Problem: at which biaxial strain in the (100) plane does the in-plane stress of PbS2 (I4/mcm) reach 0.459 GPa, within 0.050 GPa? Calculations with SevenNet-l3i5 in SevenNet answer this. The setting must be one of -1, -0.5, +0.5 and +1 %, as no other runs are possible.

Run one is made at +0.5 % and gives 0.253 GPa.

So far the result is too low, and more stretching needs more tensile stress. This points to +1 % as the next setting. It gives 0.485 GPa.

Here the result meets the target of 0.459 GPa within the tolerance, and the search is finished.

Between the runs, an interpolation gives about +0.944 % for exactly 0.459 GPa.